The question is which of 12 crystals of space group Cm reaches a volume per atom of 10.935 Å³ within 0.600 Å³. Calculations with r2SCAN in VASP address one candidate at a time. Known mean atomic mass for all candidates:

| candidate | mean atomic mass (u) |
|---|---|
| Ga4B2Sb3N3 | 59 |
| AlGa2InSb2As2 | 84 |
| ZrHfTi2Si8 | 49 |
| Li4Nb4S7O | 40 |
| MgZnSi2GeO8 | 27 |
| Al5GaAs2P4 | 40 |
| CdHgPbTe2Se | 142 |
| BaMgBr2F2 | 60 |
| Al5InSbAs3P2 | 55 |
| Ge5Te3SeS | 86 |
| Cd3Pb9Te6SeS5 | 134 |
| TaNbP2 | 84 |

For crystals of space group Cm, earlier results indicate that mean atomic masses and volumes per atom mostly rise together. Candidates are chosen accordingly.

The search begins with Al5GaAs2P4, which gives 21.220 Å³. Too high. Next is MgZnSi2GeO8, with the lower mean atomic mass of 27 u, giving 10.620 Å³. With a target of 10.935 Å³, this crystal meets the criterion, and no further crystals are needed.